The task is to find the pressure at which Si3GeO8 (Immm) has a lattice parameter b of 5.943 Å, within 0.003 Å, using PBEsol in the unnamed code. Calculations are available only at the following settings: 0, 2, 4, 6 and 8 GPa.

The first run, at 0 GPa, gives 5.991 Å. The result is too high, and because pressure usually shortens the lattice parameters, the next setting is 4 GPa. It yields 5.958 Å.

By a linear estimate, the target lies at about 5.8 GPa. The next run uses the nearest available setting, 6 GPa, and gives 5.942 Å. The value falls inside the tolerance around the target, 5.943 Å, and the search ends.